To find the strain along [1-100] under uniaxial stress that gives ZrHf4C4O (R3m) a density of 11.43 g/cm³ within 0.01 g/cm³, I ran a series of PBE calculations with VASP 6.6.1. I could run the calculations only at the following settings: -0.8, 0, +0.8 and +1.6 %.

At 0 %, the first calculation yielded 11.49 g/cm³. It is known that stretching a crystal usually lowers its density. Because the current value was too high, this pointed to +1.6 % as the next setting, and the run there gave 11.38 g/cm³. The last two runs, joined by a straight line, point to about +0.87 %. I therefore calculated at +0.8 % and obtained 11.43 g/cm³. This falls within the tolerance, and the search was complete.